Mean nearest-neighbour distance of CdCu3SiSnO8 (R3m) as a function of biaxial strain in the (0001) plane

At which biaxial strain in the (0001) plane does the mean nearest-neighbour distance of CdCu3SiSnO8 (R3m) reach 1.8626 Å, within 0.0006 Å? Calculations with PBEsol in the unnamed plane-wave code answer this. Runs are available only at -3, -2, -1 and 0 %.

The first run, at -3 %, gives 1.8508 Å. So far the value was too low. The next setting, -1 %, lies on the side indicated by the fact that stretching a crystal usually moves its atoms apart. Its result was 1.8587 Å.

A linear estimate from the last two results puts the target near 0.0 %. The closest setting is 0 %, which gives 1.8627 Å. The value is close enough to the target, so no further run is needed. The search took three runs.